This search concerns SiGeSn2O8 (Cmmm): which biaxial strain in the (010) plane gives a band gap of 1.781 eV, within 0.020 eV? Each run is a PBEsol calculation in VASP. The settings available for the runs are -1.5, -1, -0.5 and 0 %, and no others.

We start at 0 % and get 1.397 eV. The value from the first run, made at the extreme setting, is too low. With only one direction left, we take -0.5 % next. The result is 1.527 eV. Following a straight line through the two latest results, the target should lie near -1.48 %. The run at -1.5 %, the nearest setting, gives 1.788 eV. The result matches the target within the tolerance, so we stop here.

Below is the full list of runs, kept in the order in which they were done.

```
strain (%)  band gap (eV)
0                   1.397
-0.5                1.527
-1.5                1.788
```